Among 13 crystals that contain gallium, we are looking for one whose density is 4.2 g/cm³, to within 0.1 g/cm³. Each candidate is calculated in turn with r2SCAN in GPAW.

The following table gives the known mean atomic mass for every candidate.

```
candidate           mean atomic mass (u)
AlGa4Sb3As2 (Imm2)                    82
AlGaCu2O4 (P-3m1)                     36
KZn2Ga (F-43m)                        60
Al2GaIn5Se8 (C2)                      83
GaSb (P6/mmm)                         96
Ga2CuAsS2 (I-4m2)                     57
AlGaIn6S8 (Amm2)                      65
Ga2In2Te3Se (Fmm2)                   104
ZnGa2Se4 (I-4)                        74
AlGa4Sb5 (Imm2)                       91
Al2GaAs3 (Imm2)                       58
Ga3In2Sb5 (Imm2)                     105
Nb6GaPb (Pm-3)                       104
```

Earlier results show that, for crystals that contain gallium, the density is mostly higher where the mean atomic mass is higher. This is the rule we use to pick candidates.

Our first calculation is for Ga2In2Te3Se, with a result of 5.8 g/cm³. We are too high, which points to a crystal with a lower mean atomic mass. With 82 u, AlGa4Sb3As2 fits, and it gives 5.2 g/cm³. The result is above the target. We therefore move to a lower mean atomic mass and try AlGaIn6S8 (65 u), which gives 4.2 g/cm³. So this crystal is the one we were searching for, and we can stop here.